# A search of crystals of space group Cm for a given minimum optical phonon frequency

Task: find which of 8 crystals of space group Cm has a minimum optical phonon frequency of 66 cm⁻¹, within 1 cm⁻¹. Minimum optical phonon frequency is calculated one candidate at a time with PET-OMAD-S in UPET. The candidates, with their known mean atomic mass:

```
candidate,mean atomic mass (u)
TaSi2Ge2C,66
Al3SbAsP,51
Ga2In3As5,86
GaIn4As5,90
B3SbAsP,43
MgHgS2,72
Ge11C3,60
Ga3SbAsP,73
```

Among crystals of space group Cm, a higher mean atomic mass has mostly gone with a lower minimum optical phonon frequency in earlier results. The search uses this to choose candidates.

Candidate one, B3SbAsP, yields 138 cm⁻¹. The result is above target. Next is MgHgS2, with a higher mean atomic mass of 72 u, giving 22 cm⁻¹. A straight-line estimate gives a mean atomic mass of about 61 u. Of the remaining candidates, Ge11C3 at 60 u is nearest. Result: 66 cm⁻¹. The result lies within the tolerance, so the search stops at this crystal.